At which biaxial strain in the (001) plane does the mean nearest-neighbour distance of Al2NiCu (P4/mmm) reach 2.5348 Å, within 0.0010 Å? We answer this with MACE-MPA-0 calculations in MACE. Only a fixed set of settings can be used. These are 0, +1.2, +2.4 and +3.6 %.

We start at +1.2 %. The result is 2.5172 Å.

The last run gives a value that is too low. The next setting follows from the fact that stretching a crystal usually moves its atoms apart. It is +3.6 %, and it gives 2.5344 Å.

That is within the tolerance, so the search stops here.